**Locating a target density for LiCl (rock salt) by varying the share of Cl replaced by F**

We seek the share of Cl replaced by F at which LiCl (rock salt) attains a density of 2.69 g/cm³, within 0.03 g/cm³, using PET-OMAD-S calculations in UPET 0.3.1. Calculations are, however, available only at 0, 25, 50, 75 and 100 %, so the answer must be drawn from these settings alone.

We begin at 25 %, which gives 2.18 g/cm³. This is too low, and a single run does not show in which direction to proceed, so a second run is made at 75 %. It gives 2.36 g/cm³. The last step went in the right direction but not far enough, so the next run is at 100 %, further on. It gives 2.69 g/cm³. With the target met to within the tolerance, nothing further is required.